Finding the right biaxial strain in the (0001) plane for the strain normal to the plane of HfTi2Mo3N6 (P3m1)

To find the biaxial strain in the (0001) plane at which HfTi2Mo3N6 (P3m1) has a strain normal to the plane of 0.9 % (within 0.1 %), I did a series of PBEsol runs with VASP. Bear in mind that the only settings available for runs are -1.6, -0.8, +0.8 and +1.6 %.

At -0.8 %, the starting point, the result was 0.4 %. So far the value had come out too low. As a crystal that is stretched in a plane usually gets thinner across it, the sensible next step was -1.6 %, and that run gave 0.9 %. That falls within the tolerance, so no further runs were needed.